Here is how I looked for the pressure that brings the lattice parameter a of TiIr3 (Cu3Au type) to 3.808 Å, within 0.001 Å. All runs used HISS in the unnamed code. The setup allows runs at 0, 2, 4, 6 and 8 GPa, but not at any other setting.

First I tried 0 GPa and got 3.822 Å. With the current value too high, and given that pressure usually shortens the lattice parameters, the sensible next step was 2 GPa. It produced 3.815 Å. A straight line through the last two runs reaches the target at about 4.0 GPa. The nearest setting available is 4 GPa, which gave 3.808 Å. Since that falls inside the tolerance, no further runs were needed. In total it took three runs.